Strain along [0001] under uniaxial stress and the volume per atom of TiZnO3 (R-3)

For TiZnO3 (R-3), the aim is a volume per atom of 10.78 Å³ within 0.01 Å³, reached by varying the strain along [0001] under uniaxial stress. The runs use MS-B86bl in VASP 6.6.1. Calculations are available only at the settings 0, +0.75, +1.5 and +2.25 %.

At 0 %, the initial run gives 10.63 Å³. Physical reasoning fixes the next step. The present value is too low, and stretching a crystal usually gives it more volume, so the search continues with +0.75 %, giving 10.68 Å³. By a linear estimate through the last two points, the target lies at about +2.25 %. The next run therefore uses +2.25 % and gives 10.78 Å³. The result therefore matches the target of 10.78 Å³ within the tolerance, and no further runs are needed.